### Which of the crystals that contain lithium has the desired elastic constant C33?

Calculations with PBEsol in the unnamed code are used to identify which of 11 crystals that contain lithium reaches an elastic constant C33 of 199.0 GPa, within 9.0 GPa, by taking the candidates one at a time. Earlier calculations give the formation energy of each candidate, and these values are listed in the table below.

```
candidate           formation energy (eV/atom)
Li4TaNbVBiO12 (R3)                       −2.22
LiIn2AgSe4 (I-4)                         −0.61
Li4AsH (I4_1/a)                          −0.53
LiNiO2 (R-3m)                            −1.11
Li5BrCl4 (I4/mmm)                        −1.84
LiMgAs (P4/nmm)                          −0.68
Li2NbBiO6 (R-3)                          −1.92
LiWO3 (R-3c)                             −2.18
LiTaO3 (R-3c)                            −2.75
LiMgSb (P4/nmm)                          −0.52
Li2WGeO6 (P4/m)                          −1.98
```

Earlier results for crystals that contain lithium show that those with a higher formation energy mostly have a lower elastic constant C33. This trend guides the choice of which candidate to try next.

Our first calculation is for Li2WGeO6, and it returns an elastic constant C33 of 473.7 GPa. Since the value lies above the target, we turn to a crystal with a higher formation energy, namely LiMgSb with −0.52 eV/atom, and obtain 71.4 GPa. Drawing a straight line through the two latest results, we expect the target near a formation energy of −0.98 eV/atom. The closest remaining candidate is LiNiO2 (−1.11 eV/atom), which yields 201.3 GPa. With that, the search is over, since this crystal matches the target within the tolerance after three runs.